A wanted mean nearest-neighbour distance for LaGa2Pt3 (P6/mmm), reached by changing the biaxial strain in the (0001) plane

The mean nearest-neighbour distance of LaGa2Pt3 (P6/mmm) should reach 2.6862 Å within 0.0008 Å. The biaxial strain in the (0001) plane is varied to find the point. Method: r2SCAN+rVV10, program: VASP. The choice is limited to 0, +1, +2 and +3 %. Runs at other settings are not possible.

First setting 0 %. The value comes out as 2.6810 Å. The result is too low. From physics, stretching a crystal usually moves its atoms apart. That points to +1 % as the next setting. +1 % gives 2.6864 Å. This is within the tolerance. The search ends here.